**Selecting from crystals of space group P-3m1 by minimum direct gap**

Which of the 10 crystals of space group P-3m1 has a minimum direct gap of 3.776 eV, within 0.100 eV? We calculate the minimum direct gap of one candidate after another with HSE06 in VASP 6.6.1. The following table gives the formation energy of every candidate, as found in earlier calculations.

```
candidate  formation energy (eV/atom)
Mg4ZnSnO6                     −2.1701
CaCu2Te2                      −0.8271
SrMg2As2                      −1.1093
La2O3                         −3.5899
Li6Br3N                       −1.1920
Sr2CaTe3                      −1.9070
Hf2CN4                        −1.2583
Li6I3N                        −0.9538
LaLuAl2O6                     −3.2884
Sr2CaSe3                      −2.2391
```

Since earlier results for crystals of space group P-3m1 show that a higher formation energy mostly comes with a smaller minimum direct gap, we choose the next candidate with this in mind.

We start with La2O3 and obtain a minimum direct gap of 5.433 eV. The result is too high, so we pick Sr2CaSe3, which has a higher formation energy of −2.2391 eV/atom. Its calculation gives 3.817 eV. This crystal satisfies the target of 3.776 eV, which ends the search.